The aim is to find, among 8 crystals of space group R-3, one with a Sommerfeld coefficient of 1.99 mJ/(K²·mol of atoms) to within 0.05 mJ/(K²·mol of atoms). Each candidate is calculated in turn with PBEsol+DMFT in w2dynamics. All crystals entered the calculations in structures previously relaxed with PBEsol. The calculations assume a paramagnet at 600 K.

Known values of the maximum instantaneous d-shell moment, from earlier calculations, are as follows:

| candidate | max. instantaneous moment of a d shell (μB) |
|---|---|
| Ti3FeS6 | 1.630 |
| ZnMoO3 | 1.724 |
| Ti3NiS6 | 1.508 |
| Ba2SrRuO6 | 2.105 |
| Ti3CoS6 | 1.522 |
| PdPt3Se8 | 0.879 |
| PdSnH6 | 0.777 |
| PdSnBr6 | 0.992 |

Candidates are chosen using a trend seen in earlier results for crystals of space group R-3. Those with a larger maximum instantaneous d-shell moment mostly show a larger Sommerfeld coefficient.

First, PdPt3Se8: the result is 1.21 mJ/(K²·mol of atoms). The result falls short of the target. We move to a larger maximum instantaneous d-shell moment and take PdSnBr6 (0.992 μB), which yields 1.96 mJ/(K²·mol of atoms). This crystal falls within the tolerance and is therefore the match. The search took two runs.